The question was at which biaxial strain in its plane MoTeSe (single layer) would have a mean nearest-neighbour distance of 2.6123 Å, to within 0.0010 Å. Calculations with r2SCAN in VASP 6.6.1 were used to answer it. Because runs were possible at 0, +1.2, +2.4 and +3.6 % only, the search was restricted to this set of settings.

The first run, at 0 %, gave 2.5958 Å.

At this point the value was too low. From physics, stretching a crystal usually moves its atoms apart. Following this, +1.2 % was run next and gave 2.6035 Å.

The last two runs, joined by a straight line, pointed to about +2.6 %. Since the nearest available setting was +2.4 %, the run was made there. It gave 2.6119 Å.

This result was close enough to the target of 2.6123 Å, and the search was stopped after three runs.